Goal of this workflow: among 13 bismuth-doped crystals, find one whose substitution energy is within 0.200 eV of 1.764 eV. The candidates are calculated one at a time in the unnamed code at the r2SCAN level.

Each candidate's distance to the site's neighbours is known from previous calculations and is listed below.

```
candidate	crystal structure	defect	mean distance to neighbours (Å)
WSiGe	Amm2	Bi-doped, cell of 24 atoms	2.82
Li2TiF6	P4_2/mnm	Bi-doped, cell of 36 atoms	2.12
TiPtTe2Se2	–	Bi-doped, sheet, cell of 24 atoms	3.00
Si4Ge3SnC2	Cm	Bi-doped, cell of 30 atoms	2.61
Ge2SnO6	C2	Bi-doped, cell of 36 atoms	2.11
CdSnO3	Pnma	Bi-doped, cell of 40 atoms	2.18
NiSi	P2_13	Bi-doped, cell of 32 atoms	2.81
Mg6GaSb	Pmm2	Bi-doped, cell of 32 atoms	3.19
Mg2Si2AsP3	C2	Bi-doped, cell of 64 atoms	2.69
Ta3Nb5N8	Pm	Bi-doped, cell of 32 atoms	2.41
Ga2TeSe2	I4_1md	Bi-doped, cell of 30 atoms	2.72
ZnTe	wurtzite	Bi-doped, cell of 36 atoms	3.05
Cu3Sn	P6_3/mmc	Bi-doped, cell of 24 atoms	2.84
```

The search draws on a trend seen in earlier results for bismuth-doped crystals: a larger distance to the site's neighbours mostly comes with a lower substitution energy. First up is Bi-doped Mg6GaSb. The calculation gives a substitution energy of 0.287 eV. The result is below the target. Next is Bi-doped TiPtTe2Se2, whose distance to the site's neighbours is smaller at 3.00 Å, and it comes out at 1.327 eV. The last two results, joined by a straight line, point to a distance to the site's neighbours near 2.92 Å. Running Bi-doped Cu3Sn, whose distance to the site's neighbours of 2.84 Å is the nearest among those left, gives 0.878 eV. With Bi-doped Cu3Sn, the result moved away from the target. The distance to the site's neighbours is a useful guide here, but not a complete one. Since we fell short, the next choice is Bi-doped Ga2TeSe2, with a smaller distance to the site's neighbours of 2.72 Å. Its result is 1.234 eV. From the last two results, a linear estimate gives a distance to the site's neighbours of about 2.54 Å. Bi-doped Si4Ge3SnC2, at 2.61 Å, is the closest remaining candidate, and the calculation gives 1.817 eV. That matches 1.764 eV within the tolerance, so this crystal is the one, found after five runs.